We want to find the strain along [110] under uniaxial stress at which Sr2NbRuO6 (P4/mmm) attains a mean nearest-neighbour distance of 2.152 Å, to within 0.001 Å. This is done with a series of calculations using MACE-MPA-0 in MACE. In answering it, we can draw only on calculations at -2, -1, 0, +1 and +2 %, the settings at which runs are possible.

We begin at 0 %, where the calculation yields 2.150 Å. The result up to this point is too low. It is known that stretching a crystal usually moves its atoms apart, so the setting has to be shifted accordingly, and with +1 % the calculation gives 2.152 Å. Since this is within the tolerance, no further runs are needed, and the search ends after two runs.